**Selecting a crystal with a target minimum direct gap from crystals of space group R-3 that contain oxygen**

This section seeks, among 13 crystals of space group R-3 that contain oxygen, a crystal whose minimum direct gap equals 2.67 eV to within 0.10 eV, with each candidate calculated in turn using LDA as implemented in FLEUR. Structural relaxation had been performed earlier with PBEsol, and the resulting crystal structures were used as they were. Already known for each candidate is the mean atomic mass, which the following table lists.

```
candidate  mean atomic mass (u)
LiAsO3                       26
La2TiPbO6                    63
La2TiZnO6                    49
La2ZrZnO6                    53
SiSn3O8                      43
MgSnO3                       38
Sr2TaBiO6                    66
La2HfPbO6                    76
MgTiO3                       24
Al2O3                        20
Ba2BiSbO6                    70
NaBiO3                       56
CdTiO3                       42
```

The choice of candidates is guided by earlier results for crystals of space group R-3 that contain oxygen, in which the minimum direct gap is mostly smaller where the mean atomic mass is higher.

Starting with La2TiZnO6, the calculation gives a minimum direct gap of 3.02 eV. Since this is too high, a crystal with a higher mean atomic mass is taken next: La2ZrZnO6, with a mean atomic mass of 53 u, which gives 3.75 eV. Against the rule of thumb, La2ZrZnO6 takes the value further from the target, so the mean atomic mass evidently does not decide the outcome on its own. The search goes on from here. With the value too high, the next choice is Ba2BiSbO6, which has a higher mean atomic mass of 70 u and gives 2.69 eV. This crystal thus meets the target of 2.67 eV, which concludes the search.